Out of 11 crystals of space group P-4m2, one with a bulk modulus of 38 GPa is sought, within 1 GPa. Each candidate is calculated in turn with PBE+D4 in CP2K.

Previous calculations provide the volume per atom for all candidates:

| candidate | volume per atom (Å³) |
|---|---|
| Cd2SeS | 27.24 |
| ZnHgS2 | 22.62 |
| Al2SbP | 24.39 |
| Al4BiSb3 | 30.02 |
| In4SbAsP2 | 28.76 |
| Hg2TeSe | 32.66 |
| In2SbP | 30.30 |
| HgCdTe2 | 35.40 |
| Hg2SeS | 27.94 |
| Al2SbAs | 25.93 |
| Zn2SeS | 21.18 |

For crystals of space group P-4m2, earlier results show that the bulk modulus is mostly lower where the volume per atom is larger. This helps in choosing which candidate to try.

The first calculation, for Al4BiSb3, gives 51 GPa. That is too high, so the next candidate has a larger volume per atom: HgCdTe2, with 35.40 Å³. It gives 38 GPa. This crystal meets the target, which ends the search after two runs.